We run UPET with PET-OMat-S at several values of the biaxial strain in the (001) plane until the mean nearest-neighbour distance of Zr2HfNbO8 (Pmm2) lies within 0.002 Å of 2.083 Å. The setup permits runs at 0, +1.2, +2.4 and +3.6 %. No intermediate or further settings enter the calculation.

Starting at 0 %, we find 2.073 Å. The current value is too low. Since stretching a crystal usually moves its atoms apart, the search moves to +2.4 %, which gives 2.095 Å. A linear estimate from the last two runs places the target near +1.1 %. We run at +1.2 %, the closest setting available, and obtain 2.084 Å. The value falls within the tolerance. We stop the search.